Step by step: matching a target density among crystals of space group P4/nmm

The task is to pick, from 12 crystals of space group P4/nmm, a crystal whose density is 5.432 g/cm³, give or take 0.200 g/cm³. Each candidate is calculated in turn with r2SCAN, using the unnamed plane-wave code.

For each candidate, the mean atomic mass is already available. The table below lists it.

| candidate | mean atomic mass (u) |
|---|---|
| LaPd2Sb2 | 119.05 |
| SrMnPF | 48.13 |
| RuSiGe | 67.26 |
| ZrAu | 144.10 |
| YInPt2Sb | 143.13 |
| NiAg2Sn | 98.29 |
| NaFeAs | 51.25 |
| KAlGe | 46.24 |
| SrCuSeF | 62.28 |
| LaFeAsSe | 87.16 |
| LaGaRu | 103.23 |
| LaMnPO | 60.21 |

Earlier results for crystals of space group P4/nmm show that those with a higher mean atomic mass mostly have a higher density as well. We can use this to guide our choice among the candidates. We start with LaFeAsSe, whose density comes out as 7.091 g/cm³. The result is above the target. Moving to a lower mean atomic mass leads to RuSiGe, whose mean atomic mass is 67.26 u. The calculation gives 7.379 g/cm³. This is further from the target than before, which the rule of thumb did not predict for RuSiGe. Clearly, other things besides the mean atomic mass play a part. We keep searching. Since the value exceeds the target, the next candidate should have a lower mean atomic mass. The calculation for KAlGe, whose mean atomic mass is 46.24 u, gives 3.021 g/cm³. A straight line through the last two results puts the target at a mean atomic mass of about 57.87 u. Of the candidates left, LaMnPO comes nearest, with 60.21 u, and it gives 5.488 g/cm³. This lies close enough to 5.432 g/cm³, so the search ends with this crystal after four runs.